# Finding the share of Sb replaced by As at which Al5InSb6 (Pm) reaches a set density

I search for the share of Sb replaced by As that gives Al5InSb6 (Pm) a density of 4.459 g/cm³ (tolerance 0.020 g/cm³), calculating with PET-MAD-S 1.6 in UPET. The settings available to me are 0, 16.7, 66.7, 83.3 and 100 %, and no others.

At 100 % the first run gives 4.073 g/cm³. Result of the first run too low, and that run used the extreme setting at its end of the range. So I can only move one way. 83.3 % gives 4.160 g/cm³. Drawing a straight line through the last two results, I expect the target near 26 %. I run the closest setting, 16.7 %, and get 4.413 g/cm³. From a straight line through the last two runs the target should lie at about 5 %. At 0 %, the closest I can use, I get 4.468 g/cm³. The result matches the target of 4.459 g/cm³ closely enough, so I end the search.